For GaAs (zinc blende), the biaxial strain in the (001) plane is varied until the mean nearest-neighbour distance reaches 2.447 Å, within 0.002 Å. Each value comes from r2SCAN in GPAW 26.7.0. Runs are restricted to -1.2, 0, +1.2 and +2.4 %, and no other settings can be requested.

A first run at 0 % yields 2.459 Å.

So far the result is too high. It is known that stretching a crystal usually moves its atoms apart, so -1.2 % is the next setting to try. It gives 2.448 Å. This matches the target of 2.447 Å within tolerance. The search stops after two runs.